What biaxial strain in the (0001) plane puts the volume per atom of C (R-3m) at 9.06 Å³? Within 0.04 Å³ is good enough. We try settings one by one with LDA in VASP 6.6.1. The choices are -2, -1, 0, +1 and +2 %. Those are the only settings we can run.

At 0 %, the result is 8.88 Å³. That's our starting point. Our value is too low. Because stretching a crystal usually gives it more volume, the next step is +2 %. It gives 9.27 Å³. Draw a straight line through the last two runs. It hits the target at about +0.9 %. The nearest setting we can use is +1 %. There we get 9.07 Å³. That does it. The value at +1 % is 9.07 Å³, within range of 9.06 Å³.

The table below lists every run so far, in order.

```
strain (%)  volume per atom (Å³)
0                           8.88
2                           9.27
1                           9.07
```